We look for the biaxial strain in the (010) plane that brings the in-plane stress of Cd7HgS8 (Cm) to 2.51 GPa (tolerance 0.30 GPa), calculating with Stillinger-Weber in LAMMPS 22 Jul 2025. The calculations can be run at -2, -1, +1 and +2 % and at no other settings.

We start at −2 % and obtain −2.72 GPa. So far the result is too low. It is known that more stretching needs more tensile stress, so −1 % is the next setting to try. It gives −1.33 GPa. A straight line through the two latest runs hits the target near +1.8 %, so the next run is at +2 %. It gives 2.50 GPa. This matches the target of 2.51 GPa within tolerance. The search stops after three runs.